Question: which of 11 crystals of two elements reaches a band gap of 1.30 eV, within 0.08 eV? Candidates are taken one by one and calculated with PBE+D3(BJ) in GPAW 26.7.0. The crystal structures were relaxed beforehand with PBE, a different method from the one used for these values.

Below, the candidates are listed with their known mean atomic masses.

```
candidate,structure,mean atomic mass (u)
SnO2,C222_1,50.24
InP,zinc blende,72.90
LaSn3,Cu3Au type,123.76
InAu2,Amm2,169.59
GaN,zinc blende,41.87
CdSb2,Pna2_1,118.64
GaP,wurtzite,50.35
HgSe,zinc blende,139.78
Mg2Sb3,P-3m1,82.78
GeO2,P3_121,34.88
SnO2,I4/m,50.24
```

Earlier results for crystals of two elements show that those with a higher mean atomic mass mostly have a smaller band gap. This guides the choice of the next candidate.

We start with InAu2. Its band gap comes out as 0.00 eV. The result is too low. We move to a crystal with a lower mean atomic mass, LaSn3 (123.76 u), which gives 0.00 eV. The value falls short, so the next choice is InP, with a lower mean atomic mass of 72.90 u. It comes out at 0.44 eV. Since the value lies below the target, we take GeO2, whose mean atomic mass is lower at 34.88 u. Its result is 3.25 eV. The linear estimate from the last two results is a mean atomic mass of about 61.26 u. The closest remaining candidate is GaP (50.35 u). It gives 1.33 eV. That matches the target 1.30 eV within the tolerance, and the search ends after five runs.